How to tune the volume per atom of MgTe2 (Pa-3) through the share of Mg replaced by Ca

We look for the share of Mg replaced by Ca at which MgTe2 (Pa-3) has a volume per atom of 29.85 Å³. A result within 0.30 Å³ of this counts as a match. All runs use PBEsol in GPAW 26.7.0. It helps to know from the start that runs are possible only at 0, 25, 50, 75 and 100 % and at no setting in between.

The first run, at 0 %, gives 28.47 Å³.
With 50 %, the next run gives 31.36 Å³. We chose this setting because the first run, made at one end of the range, gave a value that was too low, which leaves only the settings on one side.
A straight line through the last two runs reaches the target at about 24 %. The nearest setting available is 25 %, and it gives 29.92 Å³.
We have reached 29.85 Å³ within the tolerance, and the search ends here.

The following table gathers the runs we have just walked through, from first to last.

| share replaced (%) | volume per atom (Å³) |
|---|---|
| 0 | 28.47 |
| 50 | 31.36 |
| 25 | 29.92 |